On the choice of biaxial strain in its plane that gives WMoS4 (single layer) a desired mean nearest-neighbour distance

For WMoS4 (single layer), the aim is to find the biaxial strain in its plane at which the mean nearest-neighbour distance comes to 2.4269 Å within 0.0010 Å. Calculations with PBE, carried out in Quantum ESPRESSO, settle the matter. Runs are possible at no settings other than 0, +1, +2 and +4 %, so the question can be answered only to within the spacing of this set.

The search opens with a run at 0 %, which gives 2.4141 Å.

It is known that stretching a crystal usually moves its atoms apart. With the current value too low, this fixes the side on which the search must continue, and the run with +2 % returned 2.4275 Å. That is close enough to 2.4269 Å, so no further run is needed.